Goal: find the biaxial strain in the (001) plane that gives B2SbAs (P-4m2) an in-plane stress of 2.8 GPa, to within 0.5 GPa. Each run is an LDA calculation in VASP. The search is limited to -2, -1, +1 and +2 %. Runs at other settings are not possible.

We start at -1 %. The result is -2.7 GPa. The value so far is too low. Since more stretching needs more tensile stress, the next setting is +1 %. It gives 2.5 GPa. This is within the tolerance, so the search ends.